# Target lattice parameter c for AlCuSeS (P-4) and the share of Se replaced by Te that yields it

The lattice parameter c of AlCuSeS (P-4) depends on the share of Se replaced by Te. Which share of Se replaced by Te gives 10.761 Å, within 0.020 Å? PBEsol calculations in VASP are used to find out. Runs are available only at 0, 25, 50, 75 and 100 %.

Run 1 at 50 % gives 10.950 Å.
This is above the target. To find the direction, a second run is made at 75 %. It gives 11.021 Å.
That step went the wrong way. The next run is at 0 % instead. It gives 10.748 Å.
This meets the target of 10.761 Å. No further runs.
An interpolation between the runs puts exactly 10.761 Å at about 3.2 %.